### Finding a suitable density among crystals of space group Cmmm

This search looked for a crystal among 8 crystals of space group Cmmm with a density of 4.23 g/cm³, within 0.30 g/cm³. The density was computed one candidate at a time, with r2SCAN in VASP 6.6.1.

Before the search began, the mean atomic mass of each candidate was known. It is given below.

```
candidate	mean atomic mass (u)
Ba3ZrSn2O9	59.0
Nb5B6	48.1
MnIr	123.6
Ti3TaW4	132.5
Ca4TiRuO8	31.2
TaW3Si8	79.8
Ga4Sb3As	89.9
FeW	119.8
```

Earlier results showed a trend for crystals of space group Cmmm: those with a higher mean atomic mass mostly had a higher density. This guided which candidate was tried.

The first calculation was for TaW3Si8, and the result was 9.68 g/cm³. Since the result was above the target, I moved to a lower mean atomic mass and took Ca4TiRuO8 (31.2 u). This gave 4.12 g/cm³. This crystal was therefore the one sought, found after two runs.